# Search over strain along [11-20] under uniaxial stress for a target transverse strain of In2AuPtGe2 (R-3m)

The task was to determine at which strain along [11-20] under uniaxial stress In2AuPtGe2 (R-3m) has a transverse strain of 0.733 % to within 0.070 %. I answered it with PBE runs in GPAW 26.7.0. I can only run calculations at the following settings: -1.6, -0.8, +0.8 and +1.6 %.

I started at +1.6 % and obtained -0.722 %. So far the result is too low. It is known that a crystal that is stretched in one direction usually shrinks across it. On that basis I continued with -0.8 %, which gave 0.383 %. The linear estimate from the two latest runs is -1.56 %. Taking the nearest setting, -1.6 %, I obtained 0.761 %. The result lies within the tolerance of the target, so no further runs are needed.